The strain along [11-20] under uniaxial stress at which SiC (P6_3mc) has a transverse strain of 0.428 % (tolerance 0.040 %) is determined from a series of PBE calculations with GPAW. Calculations are available only at -3, -1.5, +1.5 and +3 %.

Starting at +3 %, the value obtained is −0.448 %.

The result is too low. The next setting, +1.5 %, was taken on the side indicated by the fact that a crystal that is stretched in one direction usually shrinks across it. It gave −0.221 %.

A straight line through the last two runs reaches the target at about −2.8 %. The nearest available setting is −3 %, which gives 0.428 %.

This is within the tolerance of the target, and the search ends.